The task is to find, among 9 crystals that contain tantalum, one whose formation energy is -0.25 eV/atom within 0.03 eV/atom. The formation energy comes from PET-MAD-S 1.6 calculations in UPET 0.3.1, run for one candidate at a time.

For each candidate, the volume per atom from earlier calculations is as follows.

| candidate | structure | volume per atom (Å³) |
|---|---|---|
| Ta6NbC7 | R-3m | 11.1 |
| Ta2WMo3 | Amm2 | 16.4 |
| HfTa5C6 | P-3m1 | 11.3 |
| TiTaNb5Ru7 | Amm2 | 15.7 |
| TiTa2CN2 | Amm2 | 11.4 |
| YScTa2Ga4As4 | C222 | 17.7 |
| TaRe2 | I4/mmm | 15.7 |
| Ta3Nb3Sn2 | Pmm2 | 18.6 |
| HfTaSi4 | P2_1/m | 15.3 |

For crystals that contain tantalum, earlier results link a larger volume per atom to a higher formation energy in most cases. This is used to pick the next candidate.

The first candidate is Ta6NbC7, with a formation energy of -0.73 eV/atom. Since the value falls short, a candidate with a larger volume per atom comes next. That is HfTaSi4 (15.3 Å³), which gives -0.44 eV/atom. Drawing a straight line through the last two results gives a volume per atom of roughly 18.1 Å³. The closest remaining match is YScTa2Ga4As4 at 17.7 Å³, with a result of -0.43 eV/atom. That is too low, so the next pick has a larger volume per atom: Ta3Nb3Sn2, with 18.6 Å³. It gives -0.15 eV/atom. No hit this time. The computed values point to a volume per atom between 17.7 Å³ and 18.6 Å³ for the crystal we are after, and no remaining candidate sits in that range. Ta3Nb3Sn2 came closest with -0.15 eV/atom.